The task is to find which of 13 sheets that contain selenium has a minimum direct gap of 1.238 eV, to within 0.060 eV. We work through the candidates one by one. The calculations use LDA in the unnamed code.

The table below lists the mean nearest-neighbour distance of each candidate. These values come from earlier calculations.

```
candidate,form,mean nearest-neighbour distance (Å)
Pt3Se4S2,single layer,2.42
Sb4Te4SeS,2 layers,2.81
P2Te2Se,single layer,2.67
SnSeS,single layer,2.60
WSe2,single layer,2.51
GaInSeS,2 layers,2.47
Y2Te2Se,single layer,2.93
WSeS,single layer,2.43
HfSe2,"parallel, Se over Se",2.63
ZnSnSe2,single layer,2.52
BiSbSe3,2 layers,2.83
Pt2SnSe3S3,single layer,2.48
Sc3BiTe5Se,2 layers,2.78
```

I used a trend from earlier results for sheets that contain selenium. In these, a larger mean nearest-neighbour distance mostly comes with a smaller minimum direct gap.

1. The first candidate is P2Te2Se. Its minimum direct gap comes out as 0.649 eV.
2. This is too low. So we pick a crystal with a smaller mean nearest-neighbour distance: Pt2SnSe3S3, with 2.48 Å. It gives 0.779 eV.
3. That value is too low. We move to a smaller mean nearest-neighbour distance and take Pt3Se4S2, whose mean nearest-neighbour distance is 2.42 Å. The result is 1.607 eV.
4. Since the result is too high, we look for a larger mean nearest-neighbour distance. GaInSeS has 2.47 Å. Its result is 1.286 eV.

This is within the tolerance of the target. So this is the crystal we were looking for.